This search runs through 14 point defects in crystals that contain mercury one at a time, calculating the change in volume per atom with r2SCAN in the unnamed plane-wave code, until one gives -3.019 % within 0.200 %. Earlier calculations give the distance to the site's neighbours of each candidate:

| candidate | crystal structure | defect | mean distance to neighbours (Å) |
|---|---|---|---|
| ZnCd3Hg2Te6 | P3m1 | 25% In | 2.915 |
| Cd7HgTe2Se6 | Amm2 | I-doped, cell of 32 atoms | 3.046 |
| Zn5HgSeS5 | P3m1 | Te-doped, cell of 48 atoms | 2.564 |
| ZnHg2Te3 | C2 | Ag-doped, cell of 24 atoms | 2.721 |
| Ag2HgSiS4 | I-42m | In-doped, cell of 32 atoms | 2.626 |
| Cd5HgSeS5 | P31m | 20% As | 2.592 |
| HgCdTe2 | Cm | In-doped, cell of 36 atoms | 2.858 |
| Ag2HgGeTe3S | Cm | As-doped, cell of 32 atoms | 2.490 |
| HgS | zinc blende | N-doped, cell of 32 atoms | 2.186 |
| MgHgS2 | Cm | Cu-doped, cell of 32 atoms | 2.307 |
| InHgAsSe | R3m | Ti-doped, cell of 28 atoms | 2.506 |
| Ag2HgSiSe2S2 | C2 | As-doped, cell of 32 atoms | 2.355 |
| MgIn4HgS8 | F-43m | Zn-doped, cell of 56 atoms | 2.382 |
| CdHgTeS | P-4m2 | 12.5% Ga | 2.501 |

The search is guided by earlier results for point defects in crystals that contain mercury, in which a larger distance to the site's neighbours mostly came with a larger change in volume per atom.

1. The first candidate is Cu-doped MgHgS2. Its change in volume per atom comes out as -1.561 %.
2. This is too high, so the next candidate has a smaller distance to the site's neighbours: N-doped HgS, with 2.186 Å. It gives -2.887 %.

The crystal meets the criterion, so no further candidate is needed. Total: two runs.